# A crystal with a chosen maximum zone-centre phonon frequency without LO shift from among crystals of two elements

Among 14 crystals of two elements, we look for a maximum zone-centre phonon frequency without LO shift of 82.8 cm⁻¹, allowing 20.0 cm⁻¹. Candidates are calculated one after another with PET-OMAD-S in UPET 0.3.1. The mean atomic mass is already known for each candidate and is listed below.

```json
[
  {"candidate": "CaSi2", "structure": "P4_332", "mean atomic mass (u)": 32.1},
  {"candidate": "SrP", "structure": "P-62m", "mean atomic mass (u)": 59.3},
  {"candidate": "NbMo2", "structure": "CdI2 type", "mean atomic mass (u)": 94.9},
  {"candidate": "Al4Ag3", "structure": "I4/mmm", "mean atomic mass (u)": 61.6},
  {"candidate": "Al3Ag", "structure": "P-6m2", "mean atomic mass (u)": 47.2},
  {"candidate": "InP", "structure": "P4_2/mnm", "mean atomic mass (u)": 72.9},
  {"candidate": "Nb8In", "structure": "I4/mmm", "mean atomic mass (u)": 95.3},
  {"candidate": "LuAu", "structure": "CsCl type", "mean atomic mass (u)": 186.0},
  {"candidate": "CuAu", "structure": "P4/mmm", "mean atomic mass (u)": 130.3},
  {"candidate": "V2Mo", "structure": "cubic Laves", "mean atomic mass (u)": 65.9},
  {"candidate": "BaSn", "structure": "Cmcm", "mean atomic mass (u)": 128.0},
  {"candidate": "MgNb3", "structure": "Pm-3n", "mean atomic mass (u)": 75.8},
  {"candidate": "ReMo", "structure": "CsCl type", "mean atomic mass (u)": 141.1},
  {"candidate": "LiAs", "structure": "NiAs type", "mean atomic mass (u)": 40.9}
]
```

For crystals of two elements, earlier results suggest that the maximum zone-centre phonon frequency without LO shift is mostly lower where the mean atomic mass is higher, and the search follows this trend.

1. Our first calculation, for SrP, yields 418.0 cm⁻¹.
2. To bring the value down, the search moves to a higher mean atomic mass and takes CuAu (130.3 u), which gives 198.1 cm⁻¹.
3. The value is above the target. The next candidate should have a higher mean atomic mass. LuAu has 186.0 u, and it gives 80.5 cm⁻¹.

With this result the crystal meets the target of 82.8 cm⁻¹, and we stop after three runs.